Among 11 crystals that contain palladium, the search looks for one with a maximum atomic spin moment of 2.87 μB, within 0.04 μB. Each candidate is calculated separately with LDA in Quantum ESPRESSO 7.5. A prior relaxation with PBEsol provided the crystal structures for these calculations. Values of the density of states near the Fermi level, known from earlier calculations, are available for every candidate:

```
candidate	structure	DOS within 0.2 eV of the Fermi level (states/eV per atom)
Ni3Pd	R-3m	1.662
FeNiPd	Imm2	0.752
MnFePd6	P4/mmm	0.765
FeCoPd	P3m1	1.230
MnPd2Sb	Heusler	0.453
FeNiPdPt	Pmmm	0.927
Fe2Ni3Pd2Pt	Pmm2	0.859
Fe2Co2Ni3Pd	Pmm2	0.768
FePd	P4/mmm	0.654
Fe5Co2PdPt2	P4/mmm	1.562
Fe6NiPd	P4/mmm	1.037
```

In crystals that contain palladium, the maximum atomic spin moment is mostly smaller when the density of states near the Fermi level is higher, as earlier results show. The search uses this trend to pick candidates.

The first candidate is Ni3Pd, with a maximum atomic spin moment of 0.73 μB. Since the value is below the target, a crystal with a lower density of states near the Fermi level is chosen next. This is FeNiPd, at 0.752 states/eV per atom, and it gives 2.82 μB. To raise the result, the search moves to a lower density of states near the Fermi level, choosing FePd (0.654 states/eV per atom). Its result is 2.87 μB. With this value inside the tolerance, the crystal is the one sought, and the workflow finishes after three runs.